The aim is the biaxial strain in the (001) plane that brings the volume per atom of BiSb (P2/c) to 32.9 Å³ within 0.1 Å³. The calculations use AM05 in SIESTA 5.4.2. Calculations are available only at -1, -0.5, 0, +0.5 and +1 %.

The calculation at 0 %, the starting point, gives 33.5 Å³. The value so far is too high. Since stretching a crystal usually gives it more volume, the next run used -0.5 %, which gave 33.2 Å³. A straight line through the last two runs reaches the target at about -1.00 %. The nearest available setting, -1 %, gives 32.9 Å³. This value falls within the tolerance, and no further runs are needed.